At which share of Ga replaced by In does Ga3As2P (Imm2) attain a density of 4.7 g/cm³, within 0.1 g/cm³? PET-OMat-S calculations in UPET 0.3.1 address this. The accessible settings are limited to 0, 33.3, 66.7 and 100 %.

At 66.7 %, the initial calculation yields 5.0 g/cm³. The value exceeds the target. Since a single run gives no direction, we try 33.3 % next, obtaining 4.9 g/cm³. Further along, at 0 %, the result is 4.7 g/cm³. This lies within the tolerance of the target, so the search ends after three runs.